### Setting the volume per atom of Ti2CoSi (F-43m) by varying the biaxial strain in the (001) plane

Calculations with PBE in GPAW 26.7.0 are used to find the biaxial strain in the (001) plane at which Ti2CoSi (F-43m) has a volume per atom of 13.519 Å³, to within 0.030 Å³. Calculations are available for -2, -1, 0, +1 and +2 % only.

Starting at 0 %, a value of 13.643 Å³ is obtained. The result is too high, and stretching a crystal usually gives it more volume. The next setting is therefore -2 %, for which 13.404 Å³ is obtained.

The target is estimated at about -1.0 % by a straight line through the last two points. A run at -1 %, the nearest available setting, gives 13.516 Å³. This meets the target: at -1 %, 13.516 Å³ is obtained, after three runs in all.

The table below gives every run in the order performed.

| strain (%) | volume per atom (Å³) |
|---|---|
| 0 | 13.643 |
| -2 | 13.404 |
| -1 | 13.516 |